The band gap of Al2Ga3InP6 (Cm) is to be brought to 1.779 eV, within 0.020 eV, by choice of the biaxial strain in the (100) plane. Runs at several settings are calculated with HSE06@PBE in GPAW. Prior to these calculations, the structures were relaxed with PBE. Runs may be carried out at 0, +0.8, +1.6 and +2.4 %, and at no other settings.

At +1.6 %, a value of 1.957 eV is found in the first run.

The value is too high. Since the direction is not yet known, +2.4 % is tried next, and 1.789 eV is obtained. Since the tolerance is satisfied, the search stops at this point, after two runs.